# Finding the strain along [110] under uniaxial stress that gives BaSn2PbO6 (P4/mmm) the wanted band gap

Goal: find the strain along [110] under uniaxial stress at which BaSn2PbO6 (P4/mmm) has a band gap of 0.774 eV, give or take 0.005 eV. Method: PBE in Quantum ESPRESSO. The runs are limited to the following settings: -3, -2, -1 and 0 %.

Starting at 0 % gives 0.689 eV. First run: an extreme setting, and the value is too low. There is nothing further out in that direction, so the search moves the other way. -2 % gives 0.773 eV. Good enough. The search ends here, after two runs in total.